Locating the biaxial strain in the (0001) plane that yields a desired mean nearest-neighbour distance for GaInAs2 (P3m1)

This section locates the biaxial strain in the (0001) plane at which the calculated mean nearest-neighbour distance of GaInAs2 (P3m1) equals 2.5260 Å, within 0.0010 Å. All runs use GFN1-xTB in tblite. No setting other than -1.6, -0.8, 0, +0.8 and +1.6 % can be sampled.

The search begins at 0 %, with a result of 2.5160 Å.
+1.6 % is chosen next because the value is too low and stretching a crystal usually moves its atoms apart. This run gives 2.5261 Å.
No further adjustment is required, as this result meets the tolerance.
Exactly 2.5260 Å would follow at approximately +1.584 %, by interpolation between runs.